Question: at which biaxial strain in the (0001) plane does the maximum zone-centre phonon frequency without LO shift of LaSeF (P6_3/mmc) reach 272.8 cm⁻¹, within 3.0 cm⁻¹? Answered with PBEsol calculations in VASP. Only the settings -1, 0, +1 and +2 % are open for runs.

Initial setting 0 % gives 307.3 cm⁻¹. Too high. One run does not show which way to go, so a second run is made at -1 %: 326.4 cm⁻¹. A straight line through the last two runs reaches the target at about +1.8 %. Nearest available setting: +2 %, giving 270.9 cm⁻¹. This meets the target within the tolerance, and no further runs are needed.